# Crystals that contain silver: picking a crystal by its mean nearest-neighbour distance

The task is to find, among 14 crystals that contain silver, one with a mean nearest-neighbour distance of 2.105 Å, to within 0.050 Å. Each candidate needs its own PBEsol calculation in VASP. For each candidate you already know the mean atomic mass, as listed here.

<table>
<tr><th>candidate</th><th>mean atomic mass (u)</th></tr>
<tr><td>LiAgPtH2 (C2/c)</td><td>62.38</td></tr>
<tr><td>Ag2HgBi (F-43m)</td><td>156.33</td></tr>
<tr><td>Cs2AgAsCl6 (P4/mmm)</td><td>66.13</td></tr>
<tr><td>CaAg2Ge2 (I4/mmm)</td><td>80.22</td></tr>
<tr><td>Ag3SbO3 (R3c)</td><td>70.48</td></tr>
<tr><td>In5Ag2Au3 (Pm)</td><td>138.07</td></tr>
<tr><td>ZnAgAsO4 (I-4)</td><td>44.60</td></tr>
<tr><td>LiCuAgTe2 (C2/m)</td><td>86.71</td></tr>
<tr><td>TbCoAgB2 (I-4m2)</td><td>69.47</td></tr>
<tr><td>Ba2Ag2BiAs (P-6m2)</td><td>129.05</td></tr>
<tr><td>AgAsN2 (I-42d)</td><td>52.70</td></tr>
<tr><td>Cu5AgSn2 (Pmm2)</td><td>82.88</td></tr>
<tr><td>CuAgHgSiTe4 (I-4)</td><td>113.81</td></tr>
<tr><td>InAg5 (Pmm2)</td><td>109.03</td></tr>
</table>

Among crystals that contain silver, those with a higher mean atomic mass mostly have a larger mean nearest-neighbour distance in earlier results, and this guides our choice.

CuAgHgSiTe4 comes first, with a mean nearest-neighbour distance of 2.601 Å. To bring the value down, you take Ag3SbO3, with a lower mean atomic mass (70.48 u), and obtain 2.077 Å. The value is close enough to 2.105 Å, so this crystal is the answer.